The task is to find a crystal with a band gap of 2.7 eV, within 0.2 eV, among 12 crystals that contain vanadium. Each candidate is calculated separately with HSEsol in VASP. The calculations start from structures relaxed with another method, PBE+D3(BJ). The following table gives the known mean atomic mass of each candidate.

\begin{tabular}{lrr}
\hline
candidate & structure & mean atomic mass (u) \\
\hline
VCl2 & CdI2 type & 40.6 \\
VOF3 & P4\_1 & 24.8 \\
VI2 & CdI2 type & 101.6 \\
VOF3 & Pnc2 & 24.8 \\
TaVTe4 & P2/m & 123.7 \\
VOF3 & P-42\_1m & 24.8 \\
HfVTe4 & P2/m & 123.3 \\
ZrV2Se5S & P3m1 & 68.9 \\
VBiAs2Cl2 & Pm & 80.1 \\
VBr2 & CdI2 type & 70.2 \\
VOF3 & P2\_1/c & 24.8 \\
VAsBr & P3m1 & 68.6 \\
\hline
\end{tabular}

Among crystals that contain vanadium, a higher mean atomic mass has in earlier results mostly gone together with a smaller band gap. The search draws on this tendency.

1. For ZrV2Se5S, the first candidate, the calculation yields 0.0 eV.
2. The next candidate, VOF3 (P4_1), has a lower mean atomic mass of 24.8 u, since the last result was too low. It gives 5.0 eV.
3. Through the two latest results we draw a straight line, which meets the target near a mean atomic mass of 45.1 u. We take VCl2, with 40.6 u, and obtain 3.7 eV.
4. This is too high, so a crystal with a higher mean atomic mass comes next. It is VAsBr, with a mean atomic mass of 68.6 u, and it gives 0.0 eV.

The search ends without a match. On the results so far and the rule that guided the search, the wanted crystal should have a mean atomic mass between 40.6 u and 68.6 u. None of the untried candidates lies in that range. The closest result was that of VCl2, at 3.7 eV.